Using PBE in VASP 6.6.1, I look for the biaxial strain in the (111) plane at which PdSe2 (Pa-3) reaches a volume per atom of 20.391 Å³, within 0.020 Å³. Available settings: -0.8, 0, +0.8 and +1.6 %. Calculations at other settings are not possible.

The first run, at 0 %, gives 20.519 Å³.

Result so far: too high. It is known that stretching a crystal usually gives it more volume, which points to -0.8 %. That run gives 20.382 Å³.

The value is close enough to 20.391 Å³, so I end the search after two runs.